**Which of the crystals that contain bismuth has the longitudinal speed of sound we want**

The question is which of 8 crystals that contain bismuth reaches a longitudinal speed of sound of 5.125 km/s, give or take 0.060 km/s. Each candidate gets its own SevenNet-0 calculation in SevenNet.

We already have the mean atomic mass for every candidate, listed below.

```
candidate   structure  mean atomic mass (u)
TlBiTe2          R-3m                167.14
TaSn2BiO6         R-3                 72.33
LiBi           P4/mmm                107.96
CsK3Ag2Bi2         Pm                110.49
LiBiTe2          R-3m                117.78
Al4Bi2SbP        P3m1                 84.83
Al2BBiO6           C2                 36.97
Sr4Bi2O        I4/mmm                112.06
```

Here's a helpful pattern: among crystals that contain bismuth, the mean atomic mass and the longitudinal speed of sound tend to move in opposite directions. A higher mean atomic mass mostly means a lower longitudinal speed of sound.

1. We start with TaSn2BiO6, and its longitudinal speed of sound comes out at 3.700 km/s.
2. Since the result is below the target, we pick Al2BBiO6 with its lower mean atomic mass of 36.97 u. That gives 5.130 km/s.

That's within the tolerance of the target, so we have found our crystal.